## How the biaxial strain in the (001) plane was adjusted to set the density of HfNbV2O8 (P2/m)

We searched for the biaxial strain in the (001) plane at which HfNbV2O8 (P2/m) had a density of 6.43 g/cm³, allowing a deviation of 0.01 g/cm³. All runs used LDA in VASP. We could only run calculations at 0, +1.5, +3 and +4.5 %, so we limited the search to these settings.

As a starting point we chose +3 %. The result was 6.38 g/cm³.
At this point the value was too low. We knew that stretching a crystal usually lowers its density, so we chose 0 % as the next setting, on the side that this pointed to. It gave 6.49 g/cm³.
A linear estimate from the last two runs put the target near +1.6 %. We used +1.5 %, the closest setting we could take, and obtained 6.44 g/cm³.
Since this was close enough to the target of 6.43 g/cm³, no further runs were needed.